**Selection of a crystal by density from crystals of space group R3**

This search looked for a crystal among 14 crystals of space group R3 whose density came to 6.929 g/cm³ within 0.070 g/cm³, calculating each candidate in turn with MACE-MPA-0 in MACE. The mean atomic mass was already known for every candidate, as listed below.

```
candidate    mean atomic mass (u)
LuGaIn2O6                      57
TiZn2SnO6                      39
Li2VOsO6                       35
V3FeSi4                        40
TiAlRuBiO6                     48
BaSrScSbO6                     49
LuAl2InO6                      44
Li4Ta3NbO12                    43
Li2BiSbO6                      44
Na2ZrMoO6                      33
GdAlGa2O6                      42
Al2GaInO6                      33
Al3Ga4InO12                    33
Zr2FeCuO6                      40
```

Earlier results for crystals of space group R3 had shown that those with a higher mean atomic mass mostly had a higher density. This guided the choice of candidates.

Li2VOsO6 was calculated first and gave 5.828 g/cm³.

Since the value was below the target, the search moved to a higher mean atomic mass with Li2BiSbO6, at 44 u, which gave 5.923 g/cm³.

The result fell short of the target, and TiAlRuBiO6, whose mean atomic mass was 48 u, was chosen for its higher mean atomic mass. It gave 6.939 g/cm³.

With this result, the crystal that had been sought was found after three runs.